Calculations with MACE-MPA-0, carried out in MACE 0.3.16, are used to find the strain along [001] under uniaxial stress that brings the density of Fe3Co4Pt (Cmmm) to 10.175 g/cm³, within 0.005 g/cm³. Runs exist for -2.4, -1.2, 0, +1.2 and +2.4 % only.

A first calculation at +1.2 % returns 10.143 g/cm³. The value so far is too low. Since stretching a crystal usually lowers its density, the next setting is 0 %, on the side this points to. It gives 10.173 g/cm³. The search is complete after two runs, since the result lies within the tolerance.